# A survey of films with (110) faces in search of a wanted electron affinity

Suppose we need a crystal with an electron affinity of 1.0 eV, within 0.1 eV, from a set of 10 films with (110) faces. Calculations with MS2 in GPAW 26.7.0 are done for one candidate after another. The crystal structures had been relaxed beforehand with PBEsol. The following table gives the band gap of the candidates, as found in earlier calculations.

```
candidate      crystal structure                     film  band gap (eV)
In2SbAs(110)                   –   9 Å, Sb at the surface            0.7
CsLi2Cl3(110)               Cmcm                   14.6 Å            6.1
Ga2SbAs(110)                   –   8 Å, Sb at the surface            0.5
In2BN3(110)                    –   11 Å, B at the surface            0.3
Ga5In2N7(110)                  –  11 Å, In at the surface            0.3
Cs2SiF6(110)               Fm-3m                    9.4 Å            7.0
Ga2AsP(110)                    –    8 Å, P at the surface            1.3
GaN(110)             zinc blende                    7.9 Å            1.7
ZnCdTe2(110)               I-42d                   11.1 Å            1.7
Al2Ga5N7(110)                  –  11 Å, Al at the surface            1.9
```

Earlier results help here. Among films with (110) faces, those whose band gap is larger mostly have an electron affinity that is smaller, and this guides the choice.

The search opens with Al2Ga5N7(110), whose electron affinity is 3.7 eV.

Being above the target, this points to a larger band gap, so we try CsLi2Cl3(110) at 6.1 eV. It yields 1.1 eV.

This is the crystal that was sought, so the search ends here.